Using PBEsol in VASP, we calculate the band gap of 13 crystals of space group Cm one by one until one reaches 1.22 eV within 0.05 eV.

Known mean nearest-neighbour distance of the candidates, from earlier calculations:

| candidate | mean nearest-neighbour distance (Å) |
|---|---|
| Al2InBiP2 | 2.453 |
| Ta2W3N5 | 2.182 |
| CdPbSe2 | 2.874 |
| Zn2GeO3 | 1.941 |
| SiSn7 | 2.717 |
| Mg2ZrGeN4 | 1.913 |
| Hg2SeS | 2.580 |
| Al3InSn2O8 | 1.909 |
| CdSnPbTeSe2 | 2.908 |
| B6PN5 | 1.597 |
| Al2B2SbP3 | 2.110 |
| Fe2CoPdB2 | 2.094 |
| Si5GeC6 | 1.889 |

Among crystals of space group Cm, a larger mean nearest-neighbour distance has mostly gone with a smaller band gap in earlier results, and the choice follows this. Al2InBiP2 comes first and gives 0.42 eV. This is too low, so next is a crystal with a smaller mean nearest-neighbour distance: Si5GeC6, with 1.889 Å. It gives 1.24 eV. The target of 1.22 eV is met, and the search ends with this crystal.